Which of the crystals of four elements has the wanted maximum zone-centre phonon frequency without LO shift

The task is to find a crystal with a maximum zone-centre phonon frequency without LO shift of 543.0 cm⁻¹, within 20.0 cm⁻¹, among 12 crystals of four elements. Calculations run one by one with PET-MAD-S 1.6 in UPET. Table of volumes per atom, one per candidate, from earlier calculations:

```
candidate	structure	volume per atom (Å³)
Mg3SnTe2Se2	Pmmm	25.2
Ti4InGeC2	P-6m2	14.2
Cs2PtI3F3	Fmm2	33.9
Mg3CdTe3S	Pmm2	30.9
Ti2NbVN4	Cmmm	9.6
Al2In4SbP5	Cm	25.2
GaIn4As2N3	R3m	19.1
BaIn2AgIr	I4mm	25.1
AlIn2SbN2	P3m1	18.5
ZnSn4Te4Se	I4mm	30.0
MgSn3C4N8	R-3m	14.8
AlGaAg2O4	P-3m1	11.5
```

Earlier results for crystals of four elements show a trend. Those with a larger volume per atom mostly have a lower maximum zone-centre phonon frequency without LO shift. This guides the choice of the next candidate.

First: AlGaAg2O4. Result: 741.4 cm⁻¹.

Too high. So the next pick has a larger volume per atom. MgSn3C4N8, with 14.8 Å³, gives 1921.6 cm⁻¹.

The rule of thumb fails for MgSn3C4N8. Other factors besides the volume per atom matter. The search continues. Since we are above the target, the next candidate should have a larger volume per atom. We choose Cs2PtI3F3, whose volume per atom is 33.9 Å³, and get 535.6 cm⁻¹.

This is the crystal the search was for. The search ends.